Finding the strain along [001] under uniaxial stress that gives TiSi (Cmmm) a target mean nearest-neighbour distance

Using MACE-MPA-0 in MACE, we looked for the strain along [001] under uniaxial stress at which the mean nearest-neighbour distance of TiSi (Cmmm) equals 2.596 Å to within 0.001 Å. The settings open to us are -3.6, -2.4, -1.2 and 0 %, and no runs are possible in between.

Starting from 0 %, the result is 2.607 Å. Our current value is too high. Physics points the way here: stretching a crystal usually moves its atoms apart. Following that, we moved to −2.4 % and obtained 2.588 Å.

The linear estimate from the last two runs is about −1.4 %. The closest setting we can use is −1.2 %, which yields 2.596 Å. This meets the tolerance, and the search is finished.